This section asks which pressure gives ZnSnO3 (R32) a band gap of 0.984 eV, within 0.020 eV, and answers it with PBE+D3(BJ) calculations in CP2K. Calculations can be done at 0, 5, 10 and 15 GPa and at no other setting.

Starting at 0 GPa, the result is 0.844 eV.

A value that is too low at the outermost setting leaves a single direction open. The search therefore continues with 5 GPa and obtains 0.979 eV.

With this value the target of 0.984 eV is met, and no further run is needed.